Strain along a shortest lattice vector under uniaxial stress and the minimum direct gap of PtTe2 (single layer)

At which strain along a shortest lattice vector under uniaxial stress does the minimum direct gap of PtTe2 (single layer) come to 1.25 eV, within 0.01 eV? I used r2SCAN calculations in GPAW 26.7.0 to find out. Only the settings 0, +0.75, +1.5 and +2.25 % are open to calculation here.

I started at 0 %, which gives 1.29 eV. At the extreme setting used first, the result was too high. I therefore turned to the remaining side and ran +1.5 %, which gives 1.20 eV. A straight line through the two latest runs points to about +0.67 %. The nearest available setting is +0.75 %, where I obtained 1.25 eV. With this result the search is finished, after three runs in total.